The question here is which pressure brings the change in volume per atom of YNi4B (P6/mmm) to -4.198 %, within 0.200 %. I ran SevenNet-0 in SevenNet 0.13.0 to find it. The available runs cover 2.5, 5, 7.5 and 10 GPa and nothing in between.

My first calculation is at 10 GPa. It gives -5.518 %.
My first run used a setting at one end of the available range, and the value came out too low. That left only the settings on one side. I ran 7.5 GPa next, and it gave -4.294 %.
That is close enough, so no further runs were needed.